### The effective electron mass of crystals that contain magnesium and the search for a target value

This part of the report searches 10 crystals that contain magnesium for one with an effective electron mass of 0.221 mₑ, within 0.007 mₑ, and the effective electron mass of each candidate is calculated in turn with LDA in SIESTA. The band gap of each candidate is already known from earlier calculations and is listed in the table below.

| candidate | band gap (eV) |
|---|---|
| Mg4CdSe2S3 (R3m) | 2.23 |
| MgZn3O4 (Pm) | 1.51 |
| Mg2SiGeO6 (C2/m) | 3.61 |
| NaLiMg2F6 (Amm2) | 7.01 |
| Mg4AsBr4Cl (P-6) | 2.02 |
| MgGeO3 (R-3) | 3.80 |
| Mg4SiSnO8 (F-43m) | 3.19 |
| MgZnO2 (R3m) | 1.88 |
| MgHgS2 (P6_3mc) | 0.86 |
| MgSiAs2 (Pna2_1) | 1.52 |

Among crystals that contain magnesium, previous results suggest that when the band gap is larger, the effective electron mass is mostly larger too, so this relation was used to select candidates.

1. The first calculation was done for MgHgS2, and the result is 0.112 mₑ.
2. The result is too low, which points to a larger band gap. The next candidate is therefore Mg4AsBr4Cl, with a band gap of 2.02 eV, and it gives 0.253 mₑ.
3. The last two results give a straight line that reaches the target at a band gap of roughly 1.76 eV, and MgZnO2, whose band gap of 1.88 eV is nearest among those left, gives 0.253 mₑ.
4. This is too high, so the next candidate should have a smaller band gap: MgZn3O4, with a band gap of 1.51 eV, which gives 0.221 mₑ.

As this falls within the allowed deviation from 0.221 mₑ, this crystal is the one that was sought, and the search stopped here.